Screening crystals that contain magnesium for a crystal with a given band gap

Using RPBE in GPAW 26.7.0, we compute the band gap of 10 crystals that contain magnesium one by one until a candidate reaches 1.0 eV within 0.1 eV. The geometries stem from an earlier relaxation at the PBE level.

We list the known mean atomic mass of the candidates below.

| candidate | structure | mean atomic mass (u) |
|---|---|---|
| Mg4SiSnO8 | F-43m | 26.57 |
| MgSnO2 | Pm | 43.75 |
| Mg5PbTe5Se | P3m1 | 87.14 |
| MgZn3O4 | Pm-3m | 35.56 |
| MgCdHg2Te3S | Pm | 119.09 |
| Mg3Cd3Sn2O8 | Pmm2 | 48.47 |
| MgCd2O3 | P3m1 | 49.52 |
| MgHg2N2 | P-3m1 | 90.70 |
| MgSn2O3 | P3m1 | 51.62 |
| Mg4Te2SeS | P4/mmm | 57.93 |

The choice of candidates follows a trend seen in earlier results for crystals that contain magnesium. In these, a higher mean atomic mass usually comes with a smaller band gap.

Our first calculation, for MgCd2O3, gives 0.4 eV. The value falls short of the target. We therefore choose MgZn3O4, whose mean atomic mass is lower at 35.56 u, and obtain 1.0 eV. This crystal fulfils the criterion, which concludes the search.